Which biaxial strain in the (100) plane gives H2C6S2I2O (P-1) a volume per atom of 16.859 Å³, within 0.020 Å³? Runs with rVV10 in the unnamed plane-wave code are used to find it. Runs are available only at -1, -0.5, 0, +0.5 and +1 %.

Run one is at 0 % and gives 16.721 Å³.

So far the result is too low. Because stretching a crystal usually gives it more volume, the search moved to +1 %. That run gave 16.914 Å³.

A straight line through the last two results meets the target near +0.72 %. The run at +0.5 % gives 16.828 Å³.

The result for +0.5 % lies on one side of 16.859 Å³, and the result for +1 % lies on the other. No setting lies between +0.5 % and +1 %. Neither result is close enough. The nearer result belongs to +0.5 % and is 16.828 Å³. A linear estimate for the target setting is about +0.68 %.